### Picking a crystal with a set elastic constant C11 from crystals that contain zinc

To find a crystal among 10 crystals that contain zinc with an elastic constant C11 of 253 GPa (within 8 GPa), I calculated candidates one at a time using PBE in the unnamed code. From earlier calculations, the volume per atom of each candidate is already known:

| candidate | structure | volume per atom (Å³) |
|---|---|---|
| ScZnTlO4 | R3m | 13.618 |
| ZnCd2Se2S | I-4m2 | 26.345 |
| ZnIn2Se4 | I-4 | 28.374 |
| LiZnCu2 | P4/mmm | 12.704 |
| ZnAl2Se4 | I-4 | 24.836 |
| ZnCdGeSnO6 | R3 | 12.687 |
| ZnSiAs2 | I-42d | 22.190 |
| ZnBe3O4 | I-42m | 8.144 |
| Zn2CdHgS4 | P3m1 | 23.181 |
| MgZnSe2 | P4/mmm | 20.160 |

The choice is guided by a trend seen in earlier results for crystals that contain zinc: a larger volume per atom mostly goes with a lower elastic constant C11.

A first run on MgZnSe2 yields 113 GPa. Too low. Moving to a smaller volume per atom, the next candidate is ZnCdGeSnO6 at 12.687 Å³, giving 256 GPa. With that, the search is over, since this crystal meets the target within tolerance.